### Films that contain zinc with a given surface energy

Which of 10 films that contain zinc has a surface energy of 0.43 J/m², within 0.08 J/m²? The surface energy is calculated for one candidate at a time with SevenNet-0+D3(BJ) in SevenNet 0.13.0. Earlier calculations provide the mean nearest-neighbour distance for every candidate, as shown below.

```
candidate         crystal structure    film  mean nearest-neighbour distance (Å)
MgZnO2(001)                I4_1/amd   8.6 Å                                2.102
Mg2ZnO3(001)                   Immm  18.2 Å                                2.077
ZnHg2Te2Se(100)               I-4m2   6.7 Å                                2.641
ZnCdSe2(11-20)                 P3m1   4.1 Å                                2.454
Sr2ZnBiP(010)                P2_1/m   6.7 Å                                2.650
Mg2ZnCdS4(11-20)               P3m1   8.1 Å                                2.376
MgZn2O3(100)                 Cmc2_1   9.7 Å                                1.946
Ba3ZnN2O(110)                P4/mmm   8.6 Å                                2.284
ZnSiN2(11-20)                  R-3m   7.1 Å                                1.905
Mg3Zn2O5(001)                  Immm  15.1 Å                                2.085
```

Candidates are selected according to a trend among films that contain zinc: earlier results show that a larger mean nearest-neighbour distance mostly goes with a lower surface energy.

Calculation begins with MgZnO2(001), whose surface energy is 1.12 J/m².

Too high, so the search turns to a larger mean nearest-neighbour distance, choosing Ba3ZnN2O(110) (2.284 Å), which gives 0.47 J/m².

It is thus the crystal sought, found after two runs.